## Setting the volume per atom of NiPdSiGe (Pmn2_1) by varying the biaxial strain in the (001) plane

We ask at which biaxial strain in the (001) plane the volume per atom of NiPdSiGe (Pmn2_1) reaches 14.884 Å³, within 0.030 Å³. We answer this with PBE calculations in VASP. Calculations are available only at 0, +1.5, +3 and +4.5 %.

We start at 0 %. This gives 14.470 Å³. The current result is too low. It is known that stretching a crystal usually gives it more volume. This points to +3 %, which yields 14.884 Å³. With this result inside the tolerance, the search stops.